## Search among crystals of three elements for a crystal with a given minimum direct gap

To find a minimum direct gap of 2.006 eV within 0.200 eV among 10 crystals of three elements, candidates are calculated one at a time with HSE06@PBE in GPAW 26.7.0. The structures had been relaxed with PBEsol before these calculations.

The known mean atomic mass of the candidates is as follows:

```
candidate,structure,mean atomic mass (u)
ZnBeTe2,P3m1,82.4
AlGaO3,R-3c,28.9
NaTaO3,R-3,50.4
Zr3HfS8,I-42m,59.1
Si3GeO8,P321,23.7
SiGe3O8,R-3,31.2
TaAlO4,I4_1/amd,45.3
Ba2IN,R-3m,103.9
HfSi5N8,Pm,30.8
Li3ClO,Pm-3m,14.5
```

The choice uses the trend found earlier for crystals of three elements: a higher mean atomic mass mostly comes with a smaller minimum direct gap.

TaAlO4 comes first and gives 5.993 eV. A higher mean atomic mass should lower the result, so Ba2IN (103.9 u) is calculated next, giving 2.024 eV. The search therefore ends here, with this crystal as the one sought.